In this section I try to find which of 12 crystals of space group P-4m2 has a bulk modulus of 127.2 GPa to within 6.0 GPa, calculating the bulk modulus of one candidate after another with SevenNet-l3i5 in SevenNet 0.13.0. For each of the candidates, the mean nearest-neighbour distance had already been calculated previously, and the values are listed below.

```
candidate    mean nearest-neighbour distance (Å)
SiGeSn2                                    2.619
Mn2AgPdAs2                                 2.613
Mg3Ni8Pd                                   2.512
NbVCo3Cu3                                  2.525
Rb3K3Au2O2                                 2.944
MnFe3CoNi3                                 2.463
Al2SbP                                     2.495
LiMg2In2Ni3                                2.687
FeCoNi3Pd3                                 2.568
VCo2MoSi2                                  2.371
Co3Ni3Cu2                                  2.489
MnFeCo3Ni3                                 2.473
```

Previous results for crystals of space group P-4m2 reveal a tendency for a larger mean nearest-neighbour distance to accompany a lower bulk modulus, and the candidates were chosen with this in mind.

The first candidate is Rb3K3Au2O2, whose bulk modulus comes out as 17.8 GPa. Since the result is too low, I chose a crystal with a smaller mean nearest-neighbour distance next, namely LiMg2In2Ni3 (2.687 Å), and it gives 88.2 GPa. The last two results give a straight line that reaches the target at a mean nearest-neighbour distance of roughly 2.545 Å, and NbVCo3Cu3, whose mean nearest-neighbour distance of 2.525 Å is nearest among those left, gives 216.4 GPa. From a linear estimate based on the last two results, the target lies at a mean nearest-neighbour distance of about 2.638 Å. I therefore chose SiGeSn2, the nearest remaining candidate with 2.619 Å, which gives 55.4 GPa. According to a straight line through the last two results, a mean nearest-neighbour distance of about 2.577 Å should meet the target. The closest of the remaining crystals is FeCoNi3Pd3, with 2.568 Å, which gives 128.4 GPa. As this falls within the allowed deviation from 127.2 GPa, this crystal is the one that was sought, and the search stopped here.